Using PET-OMat-S in UPET, we look through 12 crystals of space group Amm2 that contain phosphorus one by one for a mean nearest-neighbour distance of 2.4992 Å, within 0.0200 Å.

The following table lists the candidates together with their mean atomic mass, known beforehand.

| candidate | mean atomic mass (u) |
|---|---|
| Ga4AsP3 | 55.84 |
| CoNi2Cu3P3 | 51.10 |
| In4SbAsP2 | 89.74 |
| Hf2Ni8AsP3 | 71.03 |
| In4SbAs2P | 95.23 |
| TaCr2WP4 | 74.08 |
| Ga2In2Sb3P | 95.67 |
| Mn2FeCo3P3 | 48.38 |
| Mn3CoNi2P3 | 48.23 |
| TaReMoP3 | 92.67 |
| Al3GaAsP3 | 39.81 |
| TaNb2WP4 | 84.31 |

In earlier work on crystals of space group Amm2 that contain phosphorus, the mean nearest-neighbour distance has generally been larger where the mean atomic mass is higher, so we pick candidates with that in mind.

We start with Mn3CoNi2P3, which gives 2.2549 Å. The value falls short of the target, which points to a higher mean atomic mass. The next candidate is TaNb2WP4, with 84.31 u, giving 2.5081 Å. This crystal is the one sought, which ends the search after two runs.